The question is what biaxial strain in the (100) plane brings the volume per atom of Ta2O5 (Cmmm) to 13.70 Å³, give or take 0.01 Å³. It is settled by r2SCAN calculations in GPAW. The choice is restricted to -0.5, 0, +0.5 and +1 %.

A first run is made at 0 %. It gives 13.79 Å³. The value so far is too high. Since stretching a crystal usually gives it more volume, the next setting is -0.5 %, on the side this points to. It gives 13.70 Å³. That is within the tolerance, so the search ends here.